Target: a volume per atom of 10.794 Å³ for TaNb4N5 (C2/m), within 0.020 Å³. The setting varied is pressure, and each run uses optB88-vdW in SIESTA. No settings other than 0, 5, 10 and 15 GPa are available for calculation.

Starting at 0 GPa gives 10.978 Å³. So far the value is too high. It is known that pressure lowers the volume per atom. Accordingly, 5 GPa is tried next and gives 10.798 Å³. That meets the target of 10.794 Å³ within the tolerance, and the search stops after two runs.